Sought: a crystal among 13 crystals that contain tin whose mean nearest-neighbour distance is 2.6834 Å, within 0.0400 Å. The mean nearest-neighbour distance is obtained with rev-vdW-DF2 in VASP, for one candidate at a time. The candidates are listed below together with their known mean atomic mass.

| candidate | structure | mean atomic mass (u) |
|---|---|---|
| ZnSnO3 | R-3 | 46.4 |
| Sn4Te7S | Pm | 116.7 |
| Si3SnO6 | R-3 | 29.9 |
| Sn3Se2S4 | P3m1 | 71.4 |
| Sn4SeS3 | Imm2 | 81.2 |
| InCuSn | I4mm | 99.0 |
| Ga2Sn2O5 | P-3m1 | 50.8 |
| MoSnSe2S2 | P2/m | 72.8 |
| Sn8Se5S3 | Cm | 90.0 |
| Ge2Sn2Te2SeS | Pm | 93.6 |
| MoSnCl4 | P2/m | 59.4 |
| WSn3Te7S | Pm | 122.1 |
| Sn3SeO6 | P-1 | 53.1 |

Earlier results for crystals that contain tin show that those with a higher mean atomic mass mostly have a larger mean nearest-neighbour distance. This was used to guide the choice of candidates.

The calculation for the first candidate, WSn3Te7S, yields 2.8039 Å.

A crystal with a lower mean atomic mass is required, as the last value is too high. Sn4Te7S, whose mean atomic mass is 116.7 u, yields 2.8388 Å.

Contrary to the rule of thumb, Sn4Te7S lies further from the target. The mean atomic mass alone therefore does not decide the result, and the search goes on. With the result too high, InCuSn is taken next, as its mean atomic mass of 99.0 u is lower. It gives 2.8628 Å.

The result for InCuSn has moved away from the target, against the rule of thumb, so the mean atomic mass is not all that counts. The search is continued. Since the value is too high, a candidate with a lower mean atomic mass is chosen. Sn4SeS3 (81.2 u) gives 2.6385 Å.

The straight line through the two latest results indicates a mean atomic mass of about 84.8 u. Among those left, Sn8Se5S3, at 90.0 u, is nearest. It yields 2.7067 Å.

The target of 2.6834 Å is met by Sn8Se5S3, with 2.7067 Å.